## Matching a shear modulus specification within crystals of space group Immm

To find which of 9 crystals of space group Immm reaches a shear modulus of 45.9 GPa (within 6.0 GPa), candidates were run one by one with PET-OMAD-S in UPET.

Known values of the mean nearest-neighbour distance, from earlier calculations, are as follows.

```
candidate,mean nearest-neighbour distance (Å)
W2MoSi6,2.592
Sc4AlN5,2.166
Pb5SeS4,2.948
HfTa2V2C5,2.126
Li9Bi2Sb,2.834
LaY2Se3,2.854
Al8Ru3Os,2.581
MgZn2Se3,2.634
Ti2SiGe,2.603
```

As earlier results for crystals of space group Immm show, a larger mean nearest-neighbour distance usually means a lower shear modulus. Candidates are chosen with this in mind.

First up is MgZn2Se3, at 38.1 GPa. Too low. Moving to a smaller mean nearest-neighbour distance, the next candidate is Ti2SiGe (2.603 Å), which gives 43.0 GPa. Target of 45.9 GPa met. This crystal is the one the search was after.